This report tracks a search: we vary the biaxial strain in the (100) plane for SiGe2C (P-4m2) until its density reaches 4.55 g/cm³ within 0.01 g/cm³, calculating with r2SCAN in VASP. We restrict the search to -2, -1, 0, +1 and +2 %, since the setup allows runs at these settings only.

Our first run uses 0 % and returns 4.69 g/cm³.
The current value is too high, and stretching a crystal usually lowers its density. The next run therefore uses +2 % and returns 4.55 g/cm³.
That meets the tolerance, and the search for 4.55 g/cm³ ends here.